At which share of Zn replaced by Ga does the density of states near the Fermi level of ZnN (zinc blende) come to 0.59 states/eV per atom, within 0.01 states/eV per atom? This is determined here with MS2 calculations carried out in GPAW. The crystal structures used here had been relaxed beforehand with r2SCAN. Only the settings 0, 25, 50 and 75 % are available for the runs.

The search begins at 50 %, where the result is 0.46 states/eV per atom. Because the result is too low and a single run cannot reveal the direction to take, a further calculation follows at 75 %. It gives 0.45 states/eV per atom. The change was in the wrong direction. Reversing it, a calculation at 25 % gives 0.58 states/eV per atom. With this result the target of 0.59 states/eV per atom is met within the tolerance, and the search ends.